Which of these 13 crystals that contain tin has a band gap of 2.34 eV, within 0.10 eV? We calculate the band gap with GLLB-SC in GPAW 26.7.0, one candidate at a time. The crystal structures were relaxed beforehand with a different method, PBEsol. The table below lists the mean atomic mass of each candidate, which is already known.

\begin{tabular}{lr}
\hline
candidate & mean atomic mass (u) \\
\hline
SnSiO4 (P6\_3) & 35.13 \\
Sr2TiSnO6 (P4/mmm) & 43.78 \\
Si10Ge5Sn (P1) & 47.67 \\
TiSn3Se2S6 (Cm) & 62.86 \\
MgSnPbBr6 (P312) & 92.18 \\
Ge5SnTe6 (Pm) & 103.95 \\
Al2GeSnO6 (R3) & 34.13 \\
WSnO5 (Pm) & 54.65 \\
Sn3N4 (P6\_3/m) & 58.88 \\
ZnHgSnSe4 (I-4) & 100.08 \\
GeSnTe2 (Cm) & 111.63 \\
SnO2 (P4\_2/nmc) & 50.24 \\
Si2Ge3Sn (C222) & 65.46 \\
\hline
\end{tabular}

Earlier results for crystals that contain tin show that those with a higher mean atomic mass mostly have a smaller band gap. We use this to guide the choice. For SnO2, our first candidate, the calculation gives 2.69 eV. The result is above the target, so the next candidate should have a higher mean atomic mass. We take Sn3N4, whose mean atomic mass is 58.88 u, and get 1.23 eV. A linear estimate from the last two results points to a mean atomic mass near 52.31 u. The closest remaining candidate is WSnO5 (54.65 u), which gives 1.86 eV. After three runs, the search ends without a match. The results so far, together with the rule that guided the search, place the wanted crystal at a mean atomic mass between 50.24 u and 54.65 u, but none of the untried candidates falls in that range. The closest result was that of SnO2, at 2.69 eV.